Among 15 crystals of space group Pmn2_1, which one reaches a mean nearest-neighbour distance of 1.5336 Å, within 0.0400 Å? We calculate the mean nearest-neighbour distance with r2SCAN+D3(BJ) in the unnamed code, candidate by candidate. For each candidate, the mean atomic mass is already known:

| candidate | mean atomic mass (u) |
|---|---|
| TaVO5 | 44.6 |
| ScInN2 | 46.9 |
| BiSbS2I2 | 108.1 |
| ZrTiSi2 | 48.8 |
| Mo2TeS3 | 69.3 |
| ZnAg2SiS4 | 54.7 |
| NbIr2BiS8 | 78.6 |
| Zr2SiGe | 70.8 |
| WSe2 | 113.9 |
| Nb2TeS3 | 68.3 |
| SiCN2 | 17.0 |
| MoTeSe | 100.8 |
| ZnCu2SiS4 | 43.6 |
| CdSO4 | 34.7 |
| W2TeS3 | 98.6 |

Among crystals of space group Pmn2_1, a higher mean atomic mass mostly goes with a larger mean nearest-neighbour distance. Earlier results show this. It guides which candidate to try next.

We start with Zr2SiGe. The result is 2.6321 Å. The last result is too high. So the next candidate has a lower mean atomic mass: SiCN2, at 17.0 u. It gives 1.5339 Å. This crystal is the one sought. The search took two runs.